We ask at which biaxial strain in the (001) plane the density of Ga5As4P (Imm2) reaches 5.167 g/cm³, within 0.010 g/cm³. LDA calculations in GPAW 26.7.0 answer this. Calculations are available only at -1.5, 0, +1.5 and +3 %.

A first run at +3 % yields 5.011 g/cm³.

The current result is too low. It is known that stretching a crystal usually lowers its density. The search therefore moves to 0 %, which gives 5.161 g/cm³.

This is within the tolerance of the target, so the search stops.